### Finding the biaxial strain in the (001) plane that gives GeSnC14 (P-4m2) the right mean nearest-neighbour distance

To settle which biaxial strain in the (001) plane yields a mean nearest-neighbour distance of 1.6390 Å for GeSnC14 (P-4m2), within 0.0007 Å, a series of LDA calculations was run in CP2K. Because runs can only be performed at -1, -0.5, 0, +0.5 and +1 %, the question comes down to choosing among these settings.

A first calculation at +1 % yields 1.6539 Å. It is known that stretching a crystal usually moves its atoms apart. Since the value found so far is too high, the search shifts accordingly to 0 %, where the result is 1.6466 Å. On a linear estimate, the target lies at about -1.04 %. The nearest setting that can be used is -1 %, and it gives 1.6394 Å. That falls inside the tolerance, which brings the search to a close.

The table below lists every run described above, in the order in which it was carried out.

\begin{tabular}{lr}
\hline
strain (\%) & mean nearest-neighbour distance (Å) \\
\hline
1 & 1.6539 \\
0 & 1.6466 \\
-1 & 1.6394 \\
\hline
\end{tabular}